Among 8 crystals of space group C2/m that contain tin, one with a density of 9.09 g/cm³ within 0.20 g/cm³ is sought. The calculations use r2SCAN in the unnamed plane-wave code, one candidate at a time.

Below, each candidate is listed with its known mean atomic mass.

| candidate | mean atomic mass (u) |
|---|---|
| NiCuAu2Sn4 | 123.88 |
| MnRu5Sn6 | 106.05 |
| Sn5PbTe6 | 130.53 |
| WGeSn | 125.06 |
| Sn5PbSe6 | 106.21 |
| Cu3AuSn4 | 107.81 |
| GeSnTe2 | 111.63 |
| Sn5PbS6 | 82.76 |

Among crystals of space group C2/m that contain tin, a higher mean atomic mass has mostly gone with a higher density in earlier results, and the choice here follows this. The search begins with NiCuAu2Sn4, which gives 10.26 g/cm³. Too high. Next is Cu3AuSn4, whose mean atomic mass of 107.81 u is lower, with a result of 9.10 g/cm³. The search is complete after two runs, since this crystal meets the target.